Finding the biaxial strain in the (11-20) plane that gives Hf2Si3C5 (P3m1) a chosen minimum direct gap

Here we search for one setting. What biaxial strain in the (11-20) plane brings the minimum direct gap of Hf2Si3C5 (P3m1) to 2.13 eV? We accept any result within 0.02 eV. The runs use GPAW 26.7.0 with GLLB-SC. The structures used here were not relaxed with the same method. They had been relaxed with PBEsol first. The answer must come from the settings we can actually run. Those are 0, +1, +2 and +3 %, and only those.

The first run is at +1 %. It gives 2.28 eV. That is too high. One run does not tell us which way to go. So we make a second run, at +2 %. It gives 2.14 eV. This is within the tolerance, and the search ends. In total we made two runs.